# Si3Ge6SnPb2 (P31m): setting the volume per atom by biaxial strain in the (0001) plane

Target: a volume per atom of 24.92 Å³ for Si3Ge6SnPb2 (P31m), within 0.05 Å³. The setting varied is biaxial strain in the (0001) plane, and each run uses PBEsol in the unnamed code. The available settings are limited to -2.4, -1.6, -0.8 and 0 %.

The first run, at 0 %, gives 25.57 Å³. With the result too high and given that stretching a crystal usually gives it more volume, the search moves to −1.6 %: 24.91 Å³. That meets the target of 24.92 Å³ within the tolerance, and the search stops after two runs.